### Crystals of space group C2/m: selecting by formation energy

The task is to find, among 13 crystals of space group C2/m, one with a formation energy of -2.063 eV/atom, within 0.090 eV/atom. Candidates are calculated one by one with LDA in VASP. The mean atomic mass of each candidate is already known:

| candidate | mean atomic mass (u) |
|---|---|
| AlInO3 | 38.0 |
| Sb4Te3S3 | 96.6 |
| ScGaN2 | 35.7 |
| NiHgPd2O4 | 67.0 |
| Nb2W2Mo | 129.9 |
| Cr3SnO8 | 33.6 |
| Pb2SeS | 131.4 |
| Zn3CdO4 | 46.6 |
| Fe7Ni | 56.2 |
| SiGe3 | 61.5 |
| Ni6Pt | 78.2 |
| CaZn3O4 | 37.5 |
| Ta2NbAl9 | 58.1 |

Earlier results for crystals of space group C2/m show a trend. Those with a higher mean atomic mass mostly have a higher formation energy. This guides the choice.

The search begins with Pb2SeS, whose formation energy is -0.567 eV/atom. The result is above the target. So the next pick is Ni6Pt, with a lower mean atomic mass of 78.2 u. It gives 0.002 eV/atom. With Ni6Pt the result got worse, not better. So the mean atomic mass is not the whole story. The search continues. Since the result is too high, the next candidate has a lower mean atomic mass. This is Cr3SnO8, with 33.6 u. Its result: -2.134 eV/atom. This crystal matches the target -2.063 eV/atom. The search stops after three runs.